### The linear thermal expansion coefficient at 300 K of Nb (bcc) as a function of pressure

We want to find the pressure at which Nb (bcc) has a linear thermal expansion coefficient at 300 K of 6.4 ×10⁻⁶/K, to within 0.1 ×10⁻⁶/K. The calculations use PBEsol in VASP 6.6.1. Keep in mind that the runs are limited to 0, 1.5, 3 and 6 GPa.

A first run at 0 GPa comes out at 7.4 ×10⁻⁶/K. We started at the edge of the range and landed too high. From here the search can only go one way, so we try 3 GPa. This gives 6.8 ×10⁻⁶/K. A linear estimate from the last two points puts the target near 5.0 GPa, so we run at 6 GPa, the closest setting, and get 6.4 ×10⁻⁶/K. That is within the tolerance, so the search ends here after three runs.